The aim is to set the strain along [111] under uniaxial stress so that CoN (zinc blende) reaches a mean nearest-neighbour distance of 1.806 Å, to within 0.001 Å. Calculations with PET-OMAD-S in UPET 0.3.1 are used for this. Calculations can be run at -3.6, -2.4, -1.2 and 0 %, and at no other setting.

To begin, we take 0 %. This yields 1.816 Å. The result so far is too high. Physics gives a guide here: stretching a crystal usually moves its atoms apart. Following it, we choose −2.4 % and obtain 1.797 Å.

Fit a straight line to the last two points. It meets the target at about −1.3 %. So the next run is at −1.2 %, the nearest setting, and gives 1.806 Å. This is within the tolerance, so the search ends.